**Finding a crystal with a given formation energy among crystals that contain titanium**

I wanted to find which of 12 crystals that contain titanium has a formation energy of −1.161 eV/atom, within 0.050 eV/atom, calculating the formation energy for one candidate at a time with PET-OMat-S in UPET. For each candidate, the mean nearest-neighbour distance from earlier calculations is as follows.

| candidate | structure | mean nearest-neighbour distance (Å) |
|---|---|---|
| Ti2CN | Cm | 2.1332 |
| RbTiCuN2 | P-4m2 | 2.2156 |
| TiTa2VGe4 | P2/m | 2.5636 |
| ZrTiVSi3 | Amm2 | 2.6393 |
| TiAl2Ru3 | P-3m1 | 2.6100 |
| HfTiSe4 | Cmmm | 2.5669 |
| TiCrC2 | R-3m | 2.0850 |
| ZrTi2WN4 | P-3m1 | 2.1743 |
| TiCr2 | P6_3/mmc | 2.5286 |
| Ti6NbCu4Mo | Pmmm | 2.6810 |
| TiZn3 | Fm-3m | 2.6895 |
| Ti3Nb2N5 | R-3m | 2.1443 |

Earlier results for crystals that contain titanium show that those with a larger mean nearest-neighbour distance mostly have a higher formation energy. I use this to guide the choice. My first calculation was for Ti6NbCu4Mo. It gave −0.063 eV/atom. The result is above the target. Next came ZrTi2WN4, with a smaller mean nearest-neighbour distance of 2.1743 Å, which gave −1.157 eV/atom. That matches the target of −1.161 eV/atom within the tolerance, so this is the crystal I was after.